The task is to pick, from 13 crystals of space group P2/m, one with a bulk modulus of 167.77 GPa, allowing 8.00 GPa either way. The bulk modulus of each candidate is calculated with PET-OMat-S in UPET, one at a time.

Before starting, it helps to look at the volume per atom of the candidates, which earlier calculations have already provided.

```
candidate    volume per atom (Å³)
NiAgSe2S2                  19.326
Zr2CrMo5N8                 10.415
CoPdRu2Si8                 14.909
CoPtRu2Si8                 14.966
LaAlAu3Ge                  20.638
NaScZn4P4                  18.140
YScAl2N4                   10.781
FeCo2Ni                    11.022
TiTa2VB4                   11.409
CoNiRu2Si8                 14.184
HfTiNbRuN4                 10.616
TiNb5Co8Ag2                14.117
Fe5Co2Ni3                  11.228
```

For crystals of space group P2/m, earlier results show that the volume per atom and the bulk modulus mostly move in opposite directions, so that a larger volume per atom goes with a lower bulk modulus. We used this trend to pick the next candidate. Our first choice is HfTiNbRuN4, with a calculated bulk modulus of 266.97 GPa. That is too high. The next candidate should have a larger volume per atom, so we choose CoPtRu2Si8, with 14.966 Å³, and obtain 157.86 GPa. From a linear estimate based on the last two results, a volume per atom of about 14.571 Å³ should reach the target. The best match left is CoPdRu2Si8, at 14.909 Å³, which gives 152.84 GPa. The result for CoPdRu2Si8 moved away from the target, against the rule of thumb. So the volume per atom is not all that counts, and we continue the search. Since we are below the target, we look for a smaller volume per atom. For TiNb5Co8Ag2 it is 14.117 Å³, and the result is 174.40 GPa. This crystal fulfils the target of 167.77 GPa. It is the one we were looking for, found after four runs.